## Setting the strain along [1-100] under uniaxial stress so that NbReSe2S2 (P-6m2) has the required uniaxial stress

Task: determine the strain along [1-100] under uniaxial stress for which the uniaxial stress of NbReSe2S2 (P-6m2) equals 1.038 GPa to within 0.200 GPa, using r2SCAN+D3(BJ) calculations in GPAW 26.7.0. We may carry out runs at -2, -1, +1 and +2 % and at no intermediate or additional settings.

Starting at -2 %, the calculation gives -2.079 GPa.
The current result is too low. Given that more stretching needs more tensile stress, -1 % is the sensible next choice, and it yields -0.871 GPa.
A straight line through the last two runs reaches the target at about +0.6 %. The nearest available setting is +1 %, which gives 0.921 GPa.
That is close enough to the target, so we stop here.